The target was an elastic constant C11 of 122 GPa, within 2 GPa, and the candidates were 11 crystals of space group P-43m. I calculated them one at a time with PBEsol in SIESTA.

I started from the formation energy values that earlier calculations had produced for the candidates:

```
candidate,formation energy (eV/atom)
Cu3PSe4,0.0118
Cs4SnS4,-1.1626
In4SbAs3,-0.1549
Mg4TeSe3,-1.1155
Zn4TeSe3,-0.4934
NaAg3I4,-0.6202
Ge7C,0.3123
In4Sb3P,-0.0822
Cu3AsSe4,-0.0020
NaLi4Ag3S4,-0.8702
NbAu3Se4,-0.1745
```

Among crystals of space group P-43m, earlier results showed formation energy and elastic constant C11 mostly rising together: a higher formation energy usually meant a higher elastic constant C11. This guided the choice.

I started with In4Sb3P, which gave 68 GPa. The result fell short, so the next pick was Ge7C, which has a higher formation energy (0.3123 eV/atom). That gave 122 GPa. The result was within the tolerance, so the search among the crystals ended here after two runs.